**Finding the strain along [11-20] under uniaxial stress that gives MgZnO2 (P-3m1) a wanted transverse strain**

We want the transverse strain of MgZnO2 (P-3m1) to come to 0.34 %, within 0.06 %, by changing the strain along [11-20] under uniaxial stress. Calculations with r2SCAN in the unnamed plane-wave code show when it does. The choice is limited to -2.4, -1.2, +1.2 and +2.4 %, the only settings at which runs can be made.

We start at +1.2 % and get -0.29 %.

Because a crystal that is stretched in one direction usually shrinks across it, a value that is too low points to -1.2 %. That run gives 0.31 %.

That is close enough to 0.34 %, so we stop.